Which of the 10 films that contain titanium has an ionisation energy of 4.527 eV, within 0.100 eV? To answer this, candidates were calculated one after another with PBEsol in Quantum ESPRESSO. Earlier calculations provide the band gap of each candidate. These are collected in the following table.

| candidate | crystal structure | film | band gap (eV) |
|---|---|---|---|
| Li2TiO3(010) | C2/c | 12.8 Å | 1.96 |
| TiWO4(100) | Imm2 | 4.0 Å | 0.41 |
| HfTiO4(100) | Pmn2_1 | 5.8 Å | 4.24 |
| Ti3SO5(001) | – | 14 Å, S at the surface | 1.95 |
| Hf3Ti2O10(100) | – | 9 Å, Ti at the surface | 1.56 |
| MgTiIn2N4(11-20) | P-6m2 | 7.0 Å | 0.81 |
| TiSiGeC(11-20) | P3m1 | 3.6 Å | 0.24 |
| CsRbTiF6(11-20) | P3m1 | 6.0 Å | 5.03 |
| MgTiBi2O6(11-20) | R-3 | 8.5 Å | 1.65 |
| Ti2SnBrN3(110) | P4/mmm | 4.3 Å | 0.41 |

For films that contain titanium, previous calculations indicate that those with a larger band gap mostly also have a higher ionisation energy, and the next candidate was chosen on this basis.

The initial candidate was MgTiBi2O6(11-20), whose ionisation energy came out at 5.588 eV.

With the result above the target, the search moved to TiWO4(100), whose band gap is smaller at 0.41 eV, and obtained 4.470 eV.

As the value lies within the tolerance, this is the crystal sought, found after two runs.